**Searching crystals that contain indium for a target volume per atom**

Among 11 crystals that contain indium, we look for a volume per atom of 11.035 Å³ within 0.500 Å³. Candidates are run one after another with LDA in SIESTA.

Known values of mean atomic mass for all candidates:

| candidate | structure | mean atomic mass (u) |
|---|---|---|
| InBP2 | R3m | 46.89 |
| AlIn2N3 | Imm2 | 49.77 |
| Ga4In4Se5S3 | Pm | 76.83 |
| InB3N4 | P-6m2 | 25.41 |
| AlInP2 | R-3m | 50.94 |
| InCu2Pd2SnBi2 | P3m1 | 123.93 |
| GaInPt | half-Heusler | 126.54 |
| In2NiSn | Heusler | 101.76 |
| LiInO2 | I4_1/amd | 38.44 |
| AlGa3In2As6 | P31m | 76.28 |
| InW | CsCl type | 149.33 |

The choice is guided by earlier results for crystals that contain indium: where the mean atomic mass is higher, the volume per atom is mostly larger as well.

The first candidate is AlInP2, with a volume per atom of 17.986 Å³. Too high. Moving to a lower mean atomic mass, we try InB3N4 (25.41 u) and get 11.522 Å³. This crystal is the one sought, so the search ends after two runs.